Finding the share of S replaced by Br that gives Li2NbAgS4 (P-42m) the wanted gap between filled and empty levels

To find the share of S replaced by Br that brings the gap between filled and empty levels of Li2NbAgS4 (P-42m) to 0.214 eV, within a tolerance of 0.020 eV, a sequence of PBEsol calculations was run with VASP. Only the settings 0, 6.25, 12.5 and 25 % are accessible to the calculations, which restricts the comparison to these points.

Starting at 6.25 %, one obtains 0.264 eV. Being too high, the value calls for a second run to find the direction, and at 0 % this yields 2.082 eV. As the previous step moved away from the target, the search turns to the opposite side, at 25 %, where the result is 0.000 eV. The target lies between the results at 6.25 % and 25 %, so the next run is made at 12.5 %, in between, and gives 0.222 eV. With 0.222 eV at 12.5 %, the target of 0.214 eV is met after four runs.